The aim of this search is to find which of 11 crystals that contain phosphorus has a bulk modulus of 67.6 GPa, within 5.0 GPa. The bulk modulus is calculated with PET-OMat-S in UPET for one candidate at a time. The formation energy of each candidate, known from earlier calculations, is listed in the table below.

```
candidate	structure	formation energy (eV/atom)
Al6Ag2As3PTe4	Fmm2	-0.406
Al6AsP2N3	P31m	-0.647
Ta2NbCrP4	Pmn2_1	-0.761
Al4Bi2SbP	Pmm2	-0.074
Al3Ga2InAs2P4	Cm	-0.441
Al2GaP3	P3m1	-0.559
Al2GaP3	Imm2	-0.559
Ga5As2P2N	Pm	-0.251
GaInAsP	Pmm2	-0.277
Al4SbAs2P	Pmm2	-0.399
Ta4Nb4P3C5	Cm	-0.297
```

The choice was guided by a trend seen in earlier results for crystals that contain phosphorus, namely that a higher formation energy mostly comes with a lower bulk modulus.

Starting with Al2GaP3 (Imm2), the calculated bulk modulus is 79.4 GPa. As this is above the target, the next candidate is Al3Ga2InAs2P4, whose formation energy of -0.441 eV/atom is higher. Its calculation yields 69.9 GPa. The result agrees with the target of 67.6 GPa within the tolerance, and the search among the crystals ends here.